### Films with (010) faces screened for a given electron affinity

We searched 14 films with (010) faces for one with an electron affinity of 2.528 eV, within 0.100 eV, calculating the electron affinity of each candidate in turn with PBE in CP2K. All structures used here had first been relaxed with r2SCAN. Earlier calculations had given the band gap for every candidate. The values were as follows.

| candidate | crystal structure | film | band gap (eV) |
|---|---|---|---|
| Y2O3(010) | Pccn | 6.1 Å | 2.70 |
| ZrO2(010) | P2_1/c | 5.2 Å | 2.23 |
| BaCSNCl(010) | P2_1/m | 9.3 Å | 4.04 |
| OsP2(010) | Pnnm | 11.8 Å | 0.53 |
| ScAlIn2N4(010) | Cm | 3.4 Å | 1.76 |
| PbSO3(010) | P2_1/m | 8.0 Å | 2.58 |
| Ga2InAs3(010) | Cmc2_1 | 7.1 Å | 1.09 |
| Al4GaAs5(010) | Cm | 4.0 Å | 1.94 |
| ZrHfO4(010) | Pmmn | 3.5 Å | 3.69 |
| ZrGeO4(010) | Cmmm | 6.7 Å | 1.76 |
| Zr2HfTiO8(010) | Cmmm | 10.3 Å | 1.55 |
| MgCd2S3(010) | Imm2 | 18.4 Å | 1.91 |
| Sr3P4(010) | Fdd2 | 8.6 Å | 1.04 |
| YNbO4(010) | Imm2 | 9.9 Å | 3.43 |

Previous results for films with (010) faces pointed to a smaller electron affinity in those with a larger band gap, and this served as the guide for the search.

The calculation for the first candidate, MgCd2S3(010), gave 4.408 eV. The result was above the target, and we moved to a larger band gap with YNbO4(010) (3.43 eV), which gave 3.218 eV. That was too high, so a crystal with a larger band gap came next: BaCSNCl(010), whose band gap was 4.04 eV. It gave 1.676 eV. From the last two results, a linear estimate pointed to a band gap of about 3.70 eV. Among the remaining candidates, ZrHfO4(010) was closest, with 3.69 eV, and its result was 2.590 eV. This was the crystal we had been looking for, and the search ended there.